This section looks for a density of 6.57 g/cm³, to within 0.30 g/cm³, among 9 crystals that contain nitrogen. The density of each candidate is computed separately with PBEsol in VASP 6.6.1.

The mean atomic mass of each candidate is already known and is listed below.

```
candidate,mean atomic mass (u)
Ga4In2Sb5N (P3m1),94
Ta3WMo2N6 (P3),84
Sc3GaIn3N7 (R3m),46
Zr3NbWMoN6 (Cm),61
Sr2HN (P-3m1),48
Si2GeN4 (I-42d),26
TiSnN2 (R-3m),49
TaCrN2 (R-3m),65
ScHf3N4 (Pm-3m),80
```

For crystals that contain nitrogen, earlier results indicate that the density is mostly higher where the mean atomic mass is higher. The choice of candidates follows this.

The search begins with Si2GeN4. Its density is 4.32 g/cm³. This is too low, so a crystal with a higher mean atomic mass is next: Sc3GaIn3N7, with a mean atomic mass of 46 u. It gives 6.66 g/cm³. This crystal meets the target of 6.57 g/cm³ within the tolerance, and the search stops.